**A crystal with a target formation energy among crystals that contain bismuth**

Among 10 crystals that contain bismuth, the aim is one with a formation energy of −2.695 eV/atom, within 0.070 eV/atom. Candidates are calculated one after another with PBE in Quantum ESPRESSO.

For each candidate, the volume per atom is known from previous calculations:

```
candidate           volume per atom (Å³)
AgBi3 (Cu3Au type)                 28.94
PtBi4 (P4/nbm)                     28.83
Sc2TiBiO6 (R3)                     12.72
KCuBi2O6 (R32)                     14.42
GaInBiP (Pmm2)                     29.67
NaBiBr2F2 (P4mm)                   20.23
InBi (P4/nmm)                      31.04
AlBiTeO2 (I4mm)                    19.82
GaInBi2 (P3m1)                     36.71
HgBi2 (P6/mmm)                     30.73
```

Among crystals that contain bismuth, a larger volume per atom has mostly gone with a higher formation energy in earlier results. That guided the choice here. InBi comes first. The calculation gives −0.003 eV/atom. The result is above the target, so I took Sc2TiBiO6, with a smaller volume per atom of 12.72 Å³. It gives −2.721 eV/atom. The result for Sc2TiBiO6, −2.721 eV/atom, meets the target of −2.695 eV/atom. That took two runs.